Looking for the right effective hole mass among crystals of three elements

We are looking for a crystal with an effective hole mass of 0.83 mₑ, within 0.04 mₑ, among 11 crystals of three elements. The effective hole mass of each candidate is calculated with WC in PySCF, one by one. The crystal structures were relaxed beforehand with r2SCAN, a different method from the one used for these values. Earlier calculations already give the minimum direct gap of each candidate, as listed below.

\begin{tabular}{lrr}
\hline
candidate & structure & minimum direct gap (eV) \\
\hline
HfGeO3 & R3m & 3.60 \\
CsZnCl3 & cubic perovskite & 1.44 \\
InBN2 & P3m1 & 0.92 \\
HfPbO3 & cubic perovskite & 2.38 \\
GaAlP2 & P3m1 & 1.73 \\
Al3SbAs2 & P3m1 & 0.34 \\
ZnHgS2 & P6\_3mc & 0.30 \\
HfSnO3 & R3m & 2.64 \\
HfSnO3 & cubic perovskite & 1.72 \\
GaAlSb2 & P3m1 & 0.34 \\
B2PN & P3m1 & 1.03 \\
\hline
\end{tabular}

Past results for crystals of three elements point the way, since a larger minimum direct gap in these crystals has mostly come with a larger effective hole mass.

Our first calculation, for HfSnO3 (cubic perovskite), gives 0.38 mₑ. Since the value falls short, we look for a larger minimum direct gap and choose HfSnO3 (R3m), with 2.64 eV. Its result is 0.85 mₑ. That matches the target of 0.83 mₑ, so this crystal is the one the search was after.